### Strain along [001] under uniaxial stress as a control on the band gap of LaLuAl2O6 (I-42m)

We ask at which strain along [001] under uniaxial stress the band gap of LaLuAl2O6 (I-42m) reaches 3.722 eV, within 0.020 eV, and answer this with PBE calculations in Quantum ESPRESSO. No settings other than 0, +1.2, +2.4 and +3.6 % were considered in the runs.

At 0 %, the initial run returns 3.950 eV.
Starting from an end setting, the search obtained a value above the target, so only settings on the opposite side remain under consideration. Of these, +1.2 % is taken next and gives 3.843 eV.
A straight line through the last two runs reaches the target at about +2.6 %. The nearest available setting is +2.4 %, which gives 3.733 eV.
The value falls within the tolerance, and the search stops here, having used three runs.